### Finding the biaxial strain in the (010) plane that gives AlGa6InN8 (Pm) a chosen minimum direct gap

The aim is to find the biaxial strain in the (010) plane at which AlGa6InN8 (Pm) has a minimum direct gap of 1.62 eV, to within 0.02 eV. Each trial setting is calculated with PBEsol using VASP. Runs are available at -1, -0.5, 0, +0.5 and +1 % and at no other settings.

Starting at 0 %, we get a result of 1.46 eV. That is below the target. To learn which way to go we need a second point, and at -1 % the result is 1.61 eV. With this result inside the tolerance, we stop after two runs.